## Finding the biaxial strain in the (001) plane at which ZrHfGe2O8 (I-4) reaches a given minimum direct gap

We want to find the biaxial strain in the (001) plane that brings the minimum direct gap of ZrHfGe2O8 (I-4) to 4.064 eV, with a tolerance of 0.030 eV, using AM05 calculations in SIESTA. The calculations were done on structures relaxed beforehand with a separate method, PBE. Runs are available only at -2, -1, 0, +1 and +2 %, and no intermediate settings may be used.

At 0 %, the starting point, the result is 3.884 eV. This is too low, and a single run does not tell us which way to go, so we make a second run at +1 %. It gives 3.708 eV.

If the last two results are joined by a straight line, the target falls at about -1.0 %. We calculate at -1 %, the available setting nearest to it, and get 4.064 eV. That is close enough to 4.064 eV to meet the tolerance, and the search is therefore finished.

For reference, every run from this exercise is collected in the following table in the order it was carried out.

| strain (%) | minimum direct gap (eV) |
|---|---|
| 0 | 3.884 |
| 1 | 3.708 |
| -1 | 4.064 |